### A search through crystals that contain carbon for a specific bulk modulus

We have 13 crystals that contain carbon and want the one whose bulk modulus is 342.86 GPa, give or take 10.00 GPa. Each candidate is calculated separately with MACE-MPA-0 in MACE 0.3.16.

Earlier calculations give the following volumes per atom for the candidates:

```
candidate           volume per atom (Å³)
Co4Ni4CN (P4/mmm)                   10.2
NbSi4C5 (R3m)                       11.4
Hf3MoC2N2 (P4mm)                    11.7
SiGeSnPb2C3 (Pmm2)                  18.6
Si6GePb2C7 (P3m1)                   13.6
LiGaC (P6_3/mmc)                    12.9
HfWMoC2 (R3m)                       12.5
Ta3AlC4 (Cmmm)                      10.9
TaVC2 (P-3m1)                       10.6
Si5GeSnC5 (P3m1)                    12.7
CrW2MoC4 (Pmm2)                      9.9
Ta2V2WC5 (R-3m)                     10.2
HfNbCN (P4/mmm)                     11.5
```

What helps in picking candidates is that, for crystals that contain carbon, earlier results mostly pair a larger volume per atom with a lower bulk modulus.

I started with TaVC2, which gives 324.39 GPa. The result is below the target, so I moved to a crystal with a smaller volume per atom, namely Ta2V2WC5 (10.2 Å³). That gives 345.57 GPa. So this crystal is the one, found after two runs.